## Matching a target elastic constant C44 within crystals that contain nitrogen

Sought is a crystal among 13 crystals that contain nitrogen whose elastic constant C44 lies within 6 GPa of 153 GPa. Calculations use PET-OMat-S in UPET 0.3.1, one candidate after another.

Given data: the formation energy of every candidate, taken from earlier calculations.

| candidate | structure | formation energy (eV/atom) |
|---|---|---|
| TiWCN | P3 | −0.556 |
| Mn4Sn2CN | P-3m1 | −0.055 |
| HgSnN2 | P3m1 | 0.675 |
| InTlSbN | P3m1 | 0.239 |
| Hf2NbCN2 | P3m1 | −1.374 |
| V4C3N | Pm-3m | −0.616 |
| Ta2W3N5 | P-6m2 | −0.591 |
| Sc3InN | Pm-3m | −1.152 |
| Al3Ga4BAs4N4 | P3m1 | −0.223 |
| Zr2Hf2CN3 | P-6m2 | −1.223 |
| ZrVN2 | P3m1 | −1.357 |
| TaNbCrN3 | P3m1 | −0.774 |
| Mn6Ga2CN | P4/mmm | −0.262 |

For crystals that contain nitrogen, earlier results suggest that a higher formation energy mostly comes with a lower elastic constant C44. The candidates are picked with this in mind.

First comes InTlSbN. Its elastic constant C44 is 0 GPa. Since the value is too low, the search moves to a lower formation energy. The choice is Hf2NbCN2 (−1.374 eV/atom), which gives 174 GPa. By a linear estimate from the last two results, the target lies at a formation energy near −1.179 eV/atom. Closest among the rest is Sc3InN, at −1.152 eV/atom, which gives 87 GPa. Next comes ZrVN2, whose formation energy of −1.357 eV/atom is nearest to −1.320 eV/atom, where a straight line through the last two results reaches the target. It gives 153 GPa. This is the crystal that was looked for, so the search ends here.